Among 15 crystals of space group Pmm2, the task is to find one with a density of 5.515 g/cm³, within 0.500 g/cm³. The density is calculated with PBEsol in VASP 6.6.1, one candidate at a time.

For each candidate, the mean atomic mass is already known and is given in the following table.

```
candidate    mean atomic mass (u)
InSbAsP                      85.6
In3Sb                       116.6
Al3InSb2As2                  73.6
Pd7PtSi4                     87.7
Ga2In2SbP3                   73.0
TaWCN                        97.7
CoPtW2                      155.4
AlGa3BiSb3                  101.3
TaCrMo2P4                    68.6
Cu4Ag3Rh                     85.1
LaZrHf2                     146.8
KTiSeO                       45.5
LiInSi2O6                    27.4
MnCoPdPt5                   149.5
MgZnHg2S4                    77.4
```

Among crystals of space group Pmm2, a higher mean atomic mass has mostly gone together with a higher density in earlier results, and the search uses this to choose the next candidate.

Starting with InSbAsP, the calculated density is 6.353 g/cm³. That is too high. A candidate with a lower mean atomic mass is needed, so MgZnHg2S4 (77.4 u) comes next and gives 5.571 g/cm³. That value is close enough to 5.515 g/cm³, so this crystal is the one sought, found after two runs.